### Searching crystals that contain aluminium for a chosen minimum optical phonon frequency

We search 14 crystals that contain aluminium for a minimum optical phonon frequency of 59.46 cm⁻¹, within 6.00 cm⁻¹. Candidates are calculated one by one with PBEsol in VASP 6.6.1. We already know the bulk moduli from earlier calculations. They are:

```
candidate   structure  bulk modulus (GPa)
AlB2AsP2        I-4m2               123.7
Zn2AlAgTe4      I-42m                50.3
Al7GaP8            Pm                86.7
Li2AlRu         F-43m                90.3
Al3AsPN          P3m1                94.2
Al3GaAs3P         R3m                75.1
Al5BiP4           I-4                75.7
Ti2AlCuO6          R3               209.6
VAlC2          P6_3mc               164.2
Al5GaAs3P3       P3m1                78.6
AlIn3Sb4        I-42m                45.0
Sc2AlGaSe6         R3                52.5
AlInO3            R3m               196.8
LiAl2Pd       Heusler               114.2
```

Among crystals that contain aluminium, those with a higher bulk modulus mostly have a higher minimum optical phonon frequency, according to earlier results. The search follows this.

We start with Zn2AlAgTe4, which gives 41.77 cm⁻¹.

The result falls short of the target, so a higher bulk modulus is needed. Al3GaAs3P has 75.1 GPa and gives 58.77 cm⁻¹.

This is the crystal we looked for.